On the choice of share of Cl replaced by Br that gives NaCl (rock salt) a desired Debye temperature

We ask what share of Cl replaced by Br brings the Debye temperature of NaCl (rock salt) to 247 K, allowing a deviation of 5 K. The answer is sought through calculations with PBE in VASP 6.6.1. It should be kept in mind that the available settings are restricted to 0, 25, 50, 75 and 100 %, and no calculation can be performed between or beyond them.

The first run, at 75 %, gives 228 K. This is too low, and since a single run does not show which way to go, a second run is made at 50 %. It gives 247 K. This meets the target 247 K within the tolerance, which concludes the search after two runs.